### Which crystal to pick among crystals that contain selenium for a target onset of strong absorption

Among 9 crystals that contain selenium, the task is to find one with an onset of strong absorption of 1.858 eV, within 0.030 eV. Candidates were run with rev-vdW-DF2 in VASP 6.6.1, one by one.

The band gap of each candidate is known from earlier calculations and listed below.

```
candidate,structure,band gap (eV)
Se2C,Cmce,1.725
WSe2,P6_3/mmc,0.940
Hg4Se3S,P-1,0.762
Sc3SbTe4Se2,Pm,0.521
Hg4Se3S,Cc,0.809
Hg4Se3S,Cm,0.711
Bi2TeSe2,R-3m,0.516
Hg4Se3S,Pm,0.690
Ga3SbTe4Se2,Pm,0.325
```

Within crystals that contain selenium, the band gap and the onset of strong absorption have mostly risen together in earlier results: a larger band gap, a higher onset of strong absorption. That helps decide where to look.

1. Starting with Sc3SbTe4Se2, the calculated onset of strong absorption is 1.463 eV.
2. Too low, so we looked for a larger band gap. The choice is WSe2, whose band gap is 0.940 eV, and the result is 1.822 eV.
3. The value falls short, which points to a crystal with a larger band gap. Next is Se2C (1.725 eV), giving 2.177 eV.

After three runs, the search stops without a match. Going by the results so far and the rule that guided the search, the crystal we want should have a band gap between 0.940 eV and 1.725 eV, but none of the candidates not yet computed falls in that range. The closest result came from WSe2, at 1.822 eV.